The question was at which strain along [110] under uniaxial stress the minimum direct gap of AlAs (zinc blende) reached 1.81 eV, within 0.01 eV. We answered it with PBEsol calculations in VASP 6.6.1. We could run the calculations at -3.6, -2.4, -1.2 and 0 % and at no other settings.

First we tried 0 %. That gave 1.90 eV. The first run sat at the edge of the available settings, and its value came out too high. That left one side to search. −1.2 % came next and gave 1.86 eV. We drew a straight line through the last two results. It hit the target near −2.7 %. We ran the closest setting, −2.4 %, and got 1.81 eV. The target was 1.81 eV, and this result fell within the tolerance. The search ended.